To find which of 11 films with (11-20) faces reaches a work function of 4.073 eV to within 0.070 eV, candidates were calculated in turn using PBEsol as implemented in GPAW. Earlier calculations give the mean nearest-neighbour distance for each candidate, as shown below.

```
candidate          crystal structure                    film  mean nearest-neighbour distance (Å)
HfSn(11-20)                        –  8 Å, Hf at the surface                                 2.97
Si3C(11-20)                      R3m                   6.7 Å                                 1.99
YSc(11-20)                   WC type                  10.3 Å                                 3.23
MoB2(11-20)                   P6/mmm                  13.6 Å                                 1.94
CdSnAs2(11-20)                  R-3m                   7.9 Å                                 2.71
Hf3Ta2W5C5(11-20)                  –  8 Å, Ta at the surface                                 2.10
Zr(11-20)                        hcp                   8.0 Å                                 3.00
AuSn(11-20)                NiAs type                   6.5 Å                                 2.80
Y2PdPtBi2(11-20)                 R3m                   9.4 Å                                 2.78
BaAu2(11-20)                  P6/mmm                  12.0 Å                                 2.97
YAl2Ge2(11-20)                 P-3m1                   8.5 Å                                 2.61
```

The choice was guided by earlier results for films with (11-20) faces, in which a larger mean nearest-neighbour distance usually accompanied a smaller work function.

The first candidate is BaAu2(11-20), whose work function comes out as 3.333 eV.

The result lies below the target, and the search moves to a smaller mean nearest-neighbour distance. For YAl2Ge2(11-20) (2.61 Å) the calculation yields 4.031 eV.

This crystal is therefore the one that was sought, and the search ended there.